Matching a band gap within crystals that contain carbon

The goal is to find, among 12 crystals that contain carbon, one with a band gap of 3.17 eV ± 0.10 eV. Each candidate is calculated with HSE06 in the unnamed code. All calculations start from structures relaxed with PBE.

For all candidates, the mean atomic mass is known in advance:

| candidate | structure | mean atomic mass (u) |
|---|---|---|
| KCdCO3F | P-6m2 | 32.9 |
| HfSi6C7 | R3m | 30.8 |
| Nb4WCN4 | R3m | 62.4 |
| CO2 | P4_12_12 | 14.7 |
| GeC7 | P-43m | 19.6 |
| GeSn5C4 | I-4 | 71.4 |
| Si2GeSn3C4 | P1 | 53.3 |
| TaWCN | Pmm2 | 97.7 |
| HfSiC2 | P6_3mc | 57.6 |
| GeC3 | P-4m2 | 27.2 |
| Fe8CN | Fm-3m | 47.3 |
| SiC | wurtzite | 20.0 |

Among crystals that contain carbon, a higher mean atomic mass has mostly gone with a smaller band gap in earlier results. The search uses this to pick candidates.

1. For Nb4WCN4, the first candidate, the calculated band gap is 0.00 eV.
2. The value falls short. HfSi6C7, with a lower mean atomic mass of 30.8 u, is tried next and gives 1.67 eV.
3. Below the target, so the search turns to a lower mean atomic mass. CO2, at 14.7 u, yields 8.89 eV.
4. Joining the last two results by a straight line gives a mean atomic mass of about 27.5 u. GeC3, with 27.2 u, is nearest among those left and yields 2.24 eV.
5. From a linear estimate, the target lies at a mean atomic mass of about 25.5 u. Among the candidates left, SiC is closest with 20.0 u, giving 3.19 eV.

This is the crystal the search was looking for.